This workflow searches for the pressure that brings the lattice parameter b of Si2N2O (Cmc2_1) to 5.48 Å (tolerance 0.01 Å). Each run is a PET-OMat-S calculation in UPET 0.3.1. No intermediate settings are available, as runs are limited to 0, 1.5, 3 and 6 GPa.

At 6 GPa, the initial run yields 5.41 Å. At this point the result is too low. It is known that pressure usually shortens the lattice parameters, so the search moves to 1.5 GPa, obtaining 5.51 Å. The last two runs, joined by a straight line, point to about 2.8 GPa. Running at the nearest available setting, 3 GPa, gives 5.48 Å. With this value inside the tolerance, the workflow finishes.